Choosing among crystals that contain tantalum to match a set Fermi velocity

The aim is to find a crystal among 11 crystals that contain tantalum whose Fermi velocity is 5.8 ×10⁵ m/s, accurate to 0.2 ×10⁵ m/s. Candidates are run one at a time with optB86b-vdW in VASP. The crystal structures were relaxed beforehand with PBE.

The mean atomic mass of all candidates is already available, as shown in the following table.

```
candidate       mean atomic mass (u)
TiTaSiGe (Cm)                     82
TaCoSi2 (Pmmm)                    74
ScTaS2 (P-3m1)                    73
TaNbC2 (R-3m)                     74
Ta2H (C2/m)                      121
TaVP2 (Imm2)                      73
TaAl (WC type)                   104
TaW2 (Fmmm)                      183
TaAlWC (R3m)                     101
TiTaSi2 (R-3m)                    71
TaMoCN (P3m1)                     76
```

The choice is guided by earlier results for crystals that contain tantalum, in which candidates with a higher mean atomic mass mostly have a higher Fermi velocity.

The search begins with TiTaSiGe, giving 4.5 ×10⁵ m/s.

The value falls short of the target, which points to a higher mean atomic mass. The next candidate is TaAl, with 104 u, giving 5.7 ×10⁵ m/s.

The result meets the target of 5.8 ×10⁵ m/s, so this is the crystal we wanted.